This entry records a search over strain along [001] under uniaxial stress for GaNi2Bi (Pmn2_1). The target is a transverse strain of −0.63 %, within 0.07 %, and each run is a SevenNet-l3i5 calculation in SevenNet 0.13.0. The available runs cover -1.5, -0.75, +0.75 and +1.5 % and nothing in between.

The run at +0.75 % comes out at −0.32 %. At this point the value was too high, and it is known that a crystal that is stretched in one direction usually shrinks across it. Following that, I tried +1.5 %, which gave −0.64 %.

That is within the tolerance, so I ended the search here after two runs. An interpolation between the runs puts exactly −0.63 % at about +1.477 %.